This section describes a search among 11 crystals that contain selenium for a density of 6.33 g/cm³, within a tolerance of 0.10 g/cm³. Each candidate was calculated in turn with PBEsol as implemented in VASP. The table below lists the mean atomic mass of each candidate, which is already known.

| candidate | mean atomic mass (u) |
|---|---|
| Al3GaAg4Te4Se4 (C2) | 88 |
| Cd6HgPbSe8 (Pm) | 107 |
| WSe3 (ReO3 type) | 105 |
| Cu2HgSiSe4 (I-42m) | 84 |
| Zn3Cd3SeS5 (P3m1) | 64 |
| Zn2Pb3SeS4 (R3m) | 96 |
| Li2Cr3SeO8 (R-3m) | 27 |
| CaMnSeS (R3m) | 52 |
| SnPbSeS (P3m1) | 109 |
| Ca8MgCdSe10 (P3m1) | 62 |
| Ge3TeSeS (P3m1) | 76 |

In earlier results for crystals that contain selenium, the mean atomic mass and the density mostly rise together, so that a higher mean atomic mass goes with a higher density. We use this to pick candidates. A first calculation for Zn2Pb3SeS4 gives 7.22 g/cm³. This is above the target, so we turned to Ge3TeSeS, whose mean atomic mass of 76 u is lower. Its result is 5.65 g/cm³. A linear estimate from the last two results places the target near a mean atomic mass of 85 u. The closest remaining candidate is Cu2HgSiSe4, at 84 u, which gives 6.30 g/cm³. This crystal is the one we were looking for, and the search ends here.